We want to find the biaxial strain in the (001) plane at which Fe5Co3 (C2/m) has a volume per atom of 10.64 Å³, give or take 0.03 Å³. To find it, we run PBEsol calculations in VASP. The available settings are limited to -2.4, -1.2, 0, +1.2 and +2.4 %.

Our first try is at +1.2 %, which gives 11.12 Å³.

Our current value is too high, and stretching a crystal usually gives it more volume. The search therefore moves to −1.2 %, which gives 10.80 Å³.

A linear estimate from the last two runs points to about −2.4 %. The nearest setting we can use is −2.4 %, and it gives 10.64 Å³.

This is close enough to the target, and no further runs are needed.